# Worked problem: a target band gap among crystals that contain indium

The task is to find, among 12 crystals that contain indium, one with a band gap of 3.15 eV within 0.06 eV. Each candidate is calculated in turn with LDA in GPAW. The crystal structures were relaxed beforehand with another method, PBEsol.

The table gives the known mean atomic mass of the candidates:

| candidate | structure | mean atomic mass (u) |
|---|---|---|
| YScInN3 | Imm2 | 48 |
| AlIn3SbAs3 | R3m | 90 |
| CaGaInTe4 | I-4 | 105 |
| AlIn2As3 | Cmc2_1 | 80 |
| AlIn3P4 | P3m1 | 62 |
| YScAlInN4 | Pmm2 | 41 |
| NbInGe2O8 | I-4m2 | 40 |
| In2S3 | Cc | 65 |
| InNiAg2 | P3m1 | 97 |
| GaIn3As4 | P-4m2 | 89 |
| Al5InAs6 | P3m1 | 58 |
| In2Ni2Pd | P3m1 | 91 |

For crystals that contain indium, earlier results suggest that a higher mean atomic mass mostly comes with a smaller band gap. The candidates are picked with this in mind.

1. First comes AlIn3P4. Its band gap is 0.94 eV.
2. The result lies below the target, so NbInGe2O8, whose mean atomic mass is lower at 40 u, is tried. It gives 3.11 eV.

Here the crystal meets the target of 3.15 eV, and no further candidates need checking.